We look for a crystal among 11 crystals that contain sulfur with a maximum zone-centre phonon frequency without LO shift of 346.99 cm⁻¹, to within 7.00 cm⁻¹. Each candidate is calculated separately, using PET-MAD-S 1.6 in UPET 0.3.1. To guide the choice, here is the mean atomic mass of every candidate, known before the search.

| candidate | structure | mean atomic mass (u) |
|---|---|---|
| CuGeAsS | R3m | 61 |
| MgZn2SeS2 | P3m1 | 50 |
| Pb6TeSe2S3 | C2/m | 135 |
| MgCdHg2S4 | Pmm2 | 83 |
| ZrTiCS | R3m | 46 |
| Zn4PbS5 | I-4m2 | 63 |
| CdPb2S3 | P-3m1 | 104 |
| Mg5Cd3S8 | P222 | 45 |
| Hg2SnPb2S5 | R3m | 109 |
| Hg4SeS3 | Pmm2 | 122 |
| ZrHfTa2S8 | P422 | 74 |

In earlier results for crystals that contain sulfur, the maximum zone-centre phonon frequency without LO shift has mostly been lower where the mean atomic mass is higher, so the mean atomic mass serves as a guide for picking candidates.

Our first calculation, for Hg4SeS3, gives a maximum zone-centre phonon frequency without LO shift of 264.93 cm⁻¹. The result is below the target. We move to a crystal with a lower mean atomic mass, CdPb2S3 at 104 u, and obtain 260.88 cm⁻¹. Against the rule of thumb, CdPb2S3 takes us further from the target. Clearly other factors matter besides the mean atomic mass, so the search continues. Since the value is too low, we pick ZrHfTa2S8, whose mean atomic mass is lower at 74 u. The calculation gives 410.62 cm⁻¹. A straight line through the last two results puts the target at a mean atomic mass of about 87 u. Of the candidates left, MgCdHg2S4 comes nearest (83 u), and it gives 345.16 cm⁻¹. This crystal therefore meets the target of 346.99 cm⁻¹, and the search is complete after four runs.